Selecting a crystal by band gap from among crystals of space group P4_2/mcm

The aim is to find, among 10 crystals of space group P4_2/mcm, one with a band gap of 5.569 eV within 0.200 eV. Candidates are calculated one by one using PBEsol in VASP.

The candidates and their mean nearest-neighbour distance, as found in earlier calculations, are as follows.

```
candidate    mean nearest-neighbour distance (Å)
Bi2O3                                      2.341
KBiF6                                      2.091
Y2O3                                       2.225
KSbF6                                      1.995
KNbF6                                      1.993
SrHf2PbO6                                  2.176
KTaF6                                      2.000
Cs2TiAg2Se4                                2.735
As2O3                                      2.125
Cs2TiAg2Te4                                2.930
```

The search draws on a trend seen in earlier results for crystals of space group P4_2/mcm, where a larger mean nearest-neighbour distance mostly comes with a smaller band gap.

First, Cs2TiAg2Te4 is calculated, giving 0.883 eV. Since the value is too low, Bi2O3 is tried next because of its smaller mean nearest-neighbour distance of 2.341 Å. Its result is 0.000 eV. Against the rule of thumb, Bi2O3 takes the value further from the target. Clearly the mean nearest-neighbour distance is not all that matters, and the search goes on. As the value falls short of the target, a crystal with a smaller mean nearest-neighbour distance is chosen next. This is KNbF6, at 1.993 Å, and the result is 5.562 eV. That matches the target within the tolerance, and the search stops.